Using PBE in the unnamed plane-wave code, we calculate the effective hole mass of one candidate after another from 9 crystals that contain yttrium until one comes within 0.1 mₑ of 1.5 mₑ.

The following table shows the band gap of the candidates, as found in earlier calculations.

```
candidate   structure  band gap (eV)
Y2Al3In3N8       Cmm2           1.07
YGa2InN4           Cm           0.59
YScNb2O8           P2           3.56
YSc2N3           Cmcm           0.55
YSc4InN6           C2           0.76
Y2TaNbO8           P1           2.91
YSc2GaN4       I4/mmm           0.56
YAlGa4N6           Cm           2.00
YSc3AlGaN6         C2           1.02
```

Earlier results for crystals that contain yttrium show that those with a larger band gap mostly have a larger effective hole mass. This guides the choice of the next candidate. For the first candidate, YSc3AlGaN6, the effective hole mass comes out at 0.5 mₑ. As the result lies below the target, the next choice is Y2TaNbO8, with a larger band gap of 2.91 eV. It gives 1.9 mₑ. As the result lies above the target, the next choice is YAlGa4N6, with a smaller band gap of 2.00 eV. It gives 1.5 mₑ. This is the crystal that was sought, so the search stops after three runs.